The question was which pressure brings the minimum direct gap of CsGaO2 (Fd-3m) to 3.192 eV, give or take 0.050 eV. I answered it with LDA runs in GPAW 26.7.0. The calculations can only be done at 0, 5, 10 and 15 GPa, so those are the values to pick from.

At 0 GPa, the result was 2.807 eV. My first run was at an end of the range. The value came out too low. That leaves settings on one side only, so I moved to 10 GPa. It gives 3.547 eV. A straight line through the two latest results hits the target near 5.2 GPa. The nearest setting is 5 GPa, and there the result was 3.208 eV. This lies within the tolerance of the target. The search took three runs.